For SiGe3 (R3m), the thickness of a hydrogen-capped film with (11-20) faces is sought at which the band gap amounts to 1.52 eV, with a tolerance of 0.03 eV. Calculations with HSE06@PBE in GPAW serve to find it. The geometries had been obtained in advance by relaxation with LDA. The settings open to calculation are restricted to 5.9, 7.9, 9.8 and 11.8 Å.

The search is begun at 9.8 Å, where 1.60 eV is obtained. Because the value is too high and the direction of the required change is not yet known, a second calculation is performed at 11.8 Å. The result is 1.50 eV. Since this falls within the tolerance, the search is complete, two runs having been made.